Among 13 crystals that contain arsenic, we look for an effective hole mass of 0.28 mₑ, within 0.02 mₑ. One candidate at a time, PBE calculations in CP2K give the effective hole mass.

Earlier calculations give the minimum direct gap for every candidate, as the following table shows.

```
candidate,structure,minimum direct gap (eV)
Al2Ga2AsP3,Cm,1.2
ScAlInAs3,Imm2,1.0
AlGa2AsP2,I-4m2,1.2
Al7As3P4,R3m,2.2
Al2In3As4P,Cm,0.5
Ga7AsP6,R3m,1.1
Ba2Al4AsP3,P2_1,1.1
AlB2AsP2,I-4m2,0.7
Al12BiSb2As3P6,P1,0.8
Al4AsP3,Amm2,1.5
Al2Ga3As4P,R3m,0.8
Ga7As3P4,R3m,0.7
Y2Si3As4O3,P-42_1m,1.4
```

The choice of candidates follows earlier results for crystals that contain arsenic, in which those with a larger minimum direct gap mostly show a larger effective hole mass.

1. Our first calculation, for Al4AsP3, yields 0.31 mₑ.
2. The result is too high. Next comes Y2Si3As4O3, whose minimum direct gap is smaller at 1.4 eV, and it yields 0.59 mₑ.
3. The result for Y2Si3As4O3 moves away from the target, against the rule of thumb, so the minimum direct gap does not decide everything. We need a lower result, so we take AlB2AsP2, with a smaller minimum direct gap of 0.7 eV. The calculation gives 0.29 mₑ.

That makes this crystal the one we want, and we stop here.